Among 11 crystals of the CsCl type, one with a lattice parameter a of 3.76 Å is sought, within 0.04 Å. The candidates are calculated one by one with SCAN in VASP 6.6.1. The mean atomic masses of all candidates are known in advance. They are shown below.

| candidate | mean atomic mass (u) |
|---|---|
| AlCu | 45.26 |
| MnPd | 80.68 |
| LiNb | 49.92 |
| InGe | 93.72 |
| HfRu | 139.78 |
| BaCd | 124.87 |
| PbSe | 143.09 |
| SnSb | 120.23 |
| InBi | 161.90 |
| GaRu | 85.40 |
| CoSi | 43.51 |

Earlier results for crystals of the CsCl type show a trend. Those with a higher mean atomic mass mostly have a larger lattice parameter a. This trend guides the choice of candidates.

1. The first candidate is InBi. Its lattice parameter a comes out as 3.86 Å.
2. The last result is too high. A lower mean atomic mass should help, so PbSe (143.09 u) is calculated. It gives 3.75 Å.

This crystal meets the target. No further candidates were checked.